We look among 9 crystals that contain magnesium for one whose transverse speed of sound equals 4.93 km/s to within 0.10 km/s. Each candidate in turn receives a PBEsol calculation in GPAW.

The starting point is the volume per atom of each candidate, which earlier calculations supply as follows.

| candidate | structure | volume per atom (Å³) |
|---|---|---|
| MgHg2S3 | I-4m2 | 24.5 |
| Mg6BiAs3 | Cm | 22.8 |
| MgSiN2 | I-42d | 10.7 |
| MgZn2CdO4 | Pm | 12.8 |
| MgZnAsI | P3m1 | 29.4 |
| Mg2SnS3 | P-3m1 | 19.6 |
| MgIn3 | Cu3Au type | 23.6 |
| Mg2Pt | antifluorite | 20.0 |
| Mg3ZnS4 | Pm-3m | 17.0 |

The choice of the next candidate follows a trend seen in earlier results for crystals that contain magnesium: a larger volume per atom mostly comes with a lower transverse speed of sound.

1. The search starts with Mg2Pt. Its transverse speed of sound is 1.99 km/s.
2. Too low a value calls for a smaller volume per atom. With 10.7 Å³, MgSiN2 fits, and its calculation yields 5.51 km/s.
3. A straight line through the last two results puts the target at a volume per atom of about 12.2 Å³. Among the remaining candidates, MgZn2CdO4 comes nearest (12.8 Å³), and it gives 2.49 km/s.

After three runs, the search ends without a match. The results so far, together with the rule that guides the search, place the wanted crystal at a volume per atom between 10.7 Å³ and 12.8 Å³, but none of the untried candidates falls in that range. The closest result belongs to MgSiN2, at 5.51 km/s.